This search looks among 11 crystals of three elements for a minimum direct gap of 2.018 eV within 0.100 eV. Candidates are taken one by one, and each is calculated with HSE03 in VASP. Before these calculations, all structures were relaxed with a different method, PBEsol.

Each candidate is listed with its mean atomic mass, which is known beforehand.

\begin{tabular}{lrr}
\hline
candidate & structure & mean atomic mass (u) \\
\hline
In3AsP2 & P3m1 & 80 \\
Sc2AlN3 & P-3m1 & 26 \\
MgZnTe2 & P3m1 & 86 \\
Mg4CdS5 & I-4m2 & 37 \\
InAlN2 & P4/mmm & 42 \\
HfTiO4 & Pmc2\_1 & 48 \\
HfSiO4 & Cmmm & 45 \\
Y2InN3 & Immm & 56 \\
LuOF & R-3m & 70 \\
BaBeSe2 & P3m1 & 76 \\
MgTiO3 & R3m & 24 \\
\hline
\end{tabular}

Earlier results for crystals of three elements show that those with a higher mean atomic mass mostly have a smaller minimum direct gap, and we use this to guide the choice.

1. First, MgTiO3 is calculated, with a result of 4.483 eV.
2. The value is too high. Y2InN3, whose mean atomic mass is higher at 56 u, comes next and gives 2.575 eV.
3. From a straight line through the two most recent results, the target corresponds to a mean atomic mass of about 65 u. The closest remaining crystal is LuOF (70 u), with a result of 6.787 eV.
4. This goes against the rule: LuOF is further from the target, not closer. The mean atomic mass evidently does not decide everything, and the search goes on. Because the last result is too high, the next choice is MgZnTe2, a crystal with a higher mean atomic mass (86 u). It gives 2.042 eV.

This crystal meets the target within the tolerance, and no further candidates need to be checked.